**Log: screening films with (100) faces by electron affinity**

Question for this entry: which of the 11 films with (100) faces reaches an electron affinity of 3.570 eV (within 0.090 eV)? Each candidate gets its own PBEsol calculation in CP2K. The crystal structures had been relaxed with PBE before these calculations.

I collected the band gap of the candidates from earlier calculations:

```
candidate,crystal structure,film,band gap (eV)
Al2O3(100),C2/m,17.4 Å,4.1
Mg2HF3(100),–,"9 Å, H at the surface",4.2
PbSbClO2(100),Cmcm,5.7 Å,2.0
Mg2ClF3(100),–,"9 Å, Cl at the surface",3.2
InBiO3(100),Pnma,9.1 Å,1.6
Cs2Se3(100),Cmc2_1,12.2 Å,0.8
MgCu2O3(100),Pmmn,8.1 Å,0.1
ZrO2(100),P4_2/nmc,5.4 Å,2.7
GaAlN2(100),Pca2_1,11.0 Å,2.1
MgF2(100),–,"9 Å, F at the surface",6.3
SiO2(100),P2_1,4.4 Å,5.3
```

Earlier results for films with (100) faces show that those with a larger band gap mostly have a smaller electron affinity. I use this to choose the next candidate. I started with ZrO2(100) and got 2.265 eV. Too low. I moved to MgCu2O3(100), whose band gap is smaller (0.1 eV), and got 4.511 eV. The last two results point, along a straight line, to a band gap near 1.2 eV. I ran Cs2Se3(100), whose band gap is 0.8 eV, and got 3.548 eV. Good enough: this crystal meets the target, and it took three runs.